Which pressure gives ZnCdF4 (Cmmm) a lattice parameter a of 6.8199 Å, allowing 0.0100 Å? The answer comes from calculations with PBEsol, run in Quantum ESPRESSO. Runs can only be done at 0, 3, 6, 9 and 12 GPa. Nothing in between is available.

A first run at 3 GPa gives a value of 6.8807 Å. So far the result is too high. It is known that pressure usually shortens the lattice parameters. This points to 9 GPa as the next setting, and it gives 6.7575 Å.

Joining the last two results by a straight line gives about 6.0 GPa for the target. At 6 GPa, the nearest setting, the result is 6.8162 Å. This lies within the tolerance, and the search ends.